The search covers 8 crystals of space group Fm-3m that contain palladium, looking for one with an elastic constant C11 of 227.51 GPa, within 4.00 GPa. Each candidate is calculated separately with PBEsol in the unnamed code.

Earlier calculations give the mean nearest-neighbour distance of each candidate, as listed below.

```
candidate	mean nearest-neighbour distance (Å)
TiPd7	2.74
Ba2ZrPdO6	2.18
Ni7Pd	2.50
Cu7Pd	2.55
InPd6Sn	2.81
Sr2ZrPdO6	2.14
InPd7	2.77
AlPd7	2.73
```

Earlier results for crystals of space group Fm-3m that contain palladium show that those with a larger mean nearest-neighbour distance mostly have a lower elastic constant C11. This guides the choice of the next candidate. We begin with Ba2ZrPdO6. Its elastic constant C11 comes out as 328.93 GPa. Since the result is too high, the search turns to AlPd7, whose mean nearest-neighbour distance is larger at 2.73 Å. Its result is 248.09 GPa. The value is above the target, so the next choice is InPd6Sn, with a larger mean nearest-neighbour distance of 2.81 Å, and it gives 215.26 GPa. A straight-line estimate from the last two runs calls for a mean nearest-neighbour distance of around 2.78 Å. Next comes InPd7, the nearest remaining candidate at 2.77 Å, which gives 230.15 GPa. The value lies within the tolerance, which makes this crystal the answer to the search.